Which of the crystals that contain indium has the wanted shear modulus

I want to find, among 9 crystals that contain indium, one with a shear modulus of 31.69 GPa within 2.00 GPa. Each candidate is calculated separately with PBEsol in the unnamed code. For each candidate I already know the volume per atom from earlier calculations:

| candidate | structure | volume per atom (Å³) |
|---|---|---|
| YIn3 | Cu3Au type | 23.8 |
| Ba2VInO6 | P4/mmm | 13.4 |
| Ga5In3Sb8 | I-4m2 | 30.8 |
| Sc3GaInN5 | R3m | 11.1 |
| AlInBAs3 | Cm | 20.8 |
| AlGa3InSb5 | R3m | 29.9 |
| InCuSeS | C2 | 22.4 |
| Mg2InCuS4 | I-42m | 21.6 |
| GaIn3As2P2 | P-4m2 | 25.3 |

Among crystals that contain indium, a larger volume per atom has mostly gone with a lower shear modulus in earlier results, and this guides my choice.

1. I begin with AlGa3InSb5 and get a shear modulus of 26.70 GPa.
2. Since that falls short, I pick GaIn3As2P2, with the smaller volume per atom of 25.3 Å³. Its result is 31.97 GPa.

This crystal meets the requirement, and the search ends.